At what shear strain between [110] and [001] does the mean nearest-neighbour distance of NaLi7O4 (P-43m) come to 2.021 Å, within 0.001 Å? The runs below, done with PET-OMat-S in UPET 0.3.1, answer this. Keep in mind that we can run it at 0, +1.5, +3 and +4.5 %, and at no other setting.

The first setting tried was 0 %, and it gave 2.041 Å. The first run was at one end of the available settings, and its result came out too high. That leaves only the settings on one side, so the next run used +1.5 %, which gives 2.031 Å.

A straight line through the last two runs reaches the target at about +3.0 %. The nearest setting available is +3 %, which gave 2.021 Å. This result is close enough to 2.021 Å, so no further runs are needed. The search took three runs in total.